# Finding a target minimum direct gap among crystals of space group P2_1/m

Calculations in GPAW with LDA give the minimum direct gap of one candidate at a time. The search covers 9 crystals of space group P2_1/m. The target is 2.9 eV, within 0.1 eV. Before these calculations, the crystal structures had been relaxed with another method, r2SCAN. The table lists the known mean atomic mass of each candidate:

```
candidate,mean atomic mass (u)
SrSO3,33.5
CuBiO2,76.1
BaTeO3,62.6
PbSO3,57.5
Ge2SnN4,45.7
NaHS,18.7
TaVO5,44.6
PbTeO3,76.6
HfTiSe4,90.4
```

For crystals of space group P2_1/m, earlier results help. When the mean atomic mass is higher, the minimum direct gap is mostly smaller. The choice follows this trend. For TaVO5, the first candidate, the calculation gives 1.7 eV. That is too low. So a crystal with a lower mean atomic mass comes next: NaHS, whose mean atomic mass is 18.7 u. It gives 3.0 eV. This is within the tolerance. It is the crystal we were looking for.